This section searches 12 films with (11-20) faces that contain platinum for a crystal with a surface energy of 1.64 J/m², allowing a deviation of 0.06 J/m². Calculations with PBEsol in the unnamed code are carried out for one candidate after another. Earlier calculations give the mean nearest-neighbour distance of each candidate, as listed in the following table.

| candidate | crystal structure | film | mean nearest-neighbour distance (Å) |
|---|---|---|---|
| PtBi(11-20) | NiAs type | 8.7 Å | 2.7419 |
| Al6NiPt3(11-20) | P3m1 | 8.3 Å | 2.4779 |
| Mg2PtSn(11-20) | P6_3/mmc | 11.5 Å | 2.6789 |
| PtTeSe(11-20) | P3m1 | 5.9 Å | 2.5100 |
| Ni6Pt(11-20) | R-3m | 3.8 Å | 2.3408 |
| Ni4PdPt2(11-20) | R3m | 5.3 Å | 2.4258 |
| Cu4Ag3Pt(11-20) | R3m | 5.4 Å | 2.5319 |
| Al6Ni2CuPt(11-20) | P3m1 | 8.2 Å | 2.4194 |
| MnFeNiPt(11-20) | R3m | 5.3 Å | 2.4341 |
| BaZnGaPt(11-20) | R3m | 6.6 Å | 2.6710 |
| AuPt(11-20) | WC type | 4.2 Å | 2.6462 |
| K4PdPt(11-20) | R-3m | 10.7 Å | 3.1727 |

Among films with (11-20) faces that contain platinum, a larger mean nearest-neighbour distance has mostly gone with a lower surface energy in earlier results, and the search makes use of this.

1. The search begins with K4PdPt(11-20), and the calculation gives 0.24 J/m².
2. Since the result is below the target, a crystal with a smaller mean nearest-neighbour distance is chosen next. This is PtBi(11-20), whose mean nearest-neighbour distance is 2.7419 Å, and its result is 0.79 J/m².
3. The result lies below the target, so the search turns to Al6NiPt3(11-20), whose mean nearest-neighbour distance of 2.4779 Å is smaller. Its calculated value is 1.65 J/m².

That result is within the tolerance, so this is the crystal that was sought.